Setting the pressure to get the target density for Ga3InSe3S (P3m1)

To see where the density of Ga3InSe3S (P3m1) comes to 5.50 g/cm³ within 0.03 g/cm³, I varied the pressure and calculated each case with r2SCAN+D3(BJ) in VASP. The settings available to me are 0, 1.5, 3, 4.5 and 6 GPa, and nothing in between.

My first run, at 0 GPa, gave 4.94 g/cm³. The last result was too low, and since pressure raises the density, 3 GPa was the sensible next setting. That run gave 5.34 g/cm³. A straight line through the last two runs reaches the target at about 4.2 GPa. The nearest setting I could use was 4.5 GPa, and it gave 5.49 g/cm³. Close enough to the target, so I stopped here.